Which of 14 crystals of space group P-4m2 has a volume per atom of 19.2 Å³, to within 0.6 Å³? We calculate the volume per atom for one candidate at a time, using PBE in VASP. Before any calculation, the mean atomic mass of all candidates is known. It is listed below.

| candidate | mean atomic mass (u) |
|---|---|
| Cd3Te5 | 121.90 |
| GaB3As4 | 50.23 |
| Ge3N | 57.97 |
| Mg2ZnS3 | 35.03 |
| Ga2SbAs | 84.03 |
| GaAl3As4 | 56.29 |
| Zr3SiO8 | 35.81 |
| Ti3As4 | 63.33 |
| Ga2GeSe3 | 74.83 |
| ZnCd2Se3 | 87.85 |
| TaMnN2 | 65.98 |
| Ca3Si2N | 31.74 |
| Ga3BSb2 | 77.25 |
| LiMgCl2 | 25.54 |

Earlier results give a useful hint here. For crystals of space group P-4m2, a higher mean atomic mass mostly goes together with a larger volume per atom, so we can use the mean atomic mass of each candidate to guide the choice.

For Ga2SbAs, our first candidate, the result is 26.9 Å³.

The value lies above the target, so the next candidate should have a lower mean atomic mass. We take GaAl3As4, with 56.29 u, and obtain 23.6 Å³.

This is too high, so we turn to a crystal with a lower mean atomic mass: Zr3SiO8, whose mean atomic mass is 35.81 u. It gives 11.0 Å³.

A straight line through the last two results puts the target at a mean atomic mass of about 49.14 u. Of the candidates left, GaB3As4 comes nearest with 50.23 u, and it gives 16.1 Å³.

Having completed four runs, we can state the outcome of the exercise. The rule of the search, read against the results obtained, requires a mean atomic mass between 50.23 u and 56.29 u if the crystal is to reach 19.2 Å³. Since none of the remaining candidates has a mean atomic mass in that range, the search stops here without a match, the nearest result being 16.1 Å³ for GaB3As4.